Tuning the Fermi velocity of IrSe2 (CdI2 type) by biaxial strain in the (0001) plane

I searched for the biaxial strain in the (0001) plane that gave IrSe2 (CdI2 type) a Fermi velocity of 4.32 ×10⁵ m/s within 0.04 ×10⁵ m/s, calculating each setting with PBE+D3(BJ) in GPAW 26.7.0. Runs were possible at -1.2, 0, +1.2 and +2.4 % and at no other settings.

My first run was at 0 %. It gave 4.43 ×10⁵ m/s. The value was above the target, but a single run gave no direction, so I tried +2.4 % as well. That gave 4.03 ×10⁵ m/s. From a linear estimate based on the last two runs, the target lay at about +0.7 %. I used +1.2 %, the nearest setting available, and got 4.24 ×10⁵ m/s. No setting hit the target. The results for 0 % and +1.2 %, which are neighbours among the available settings, bracketed 4.32 ×10⁵ m/s, but neither was within the tolerance. The closest was +1.2 % at 4.24 ×10⁵ m/s, and a straight line between the two results reaches the target at about +0.7 %.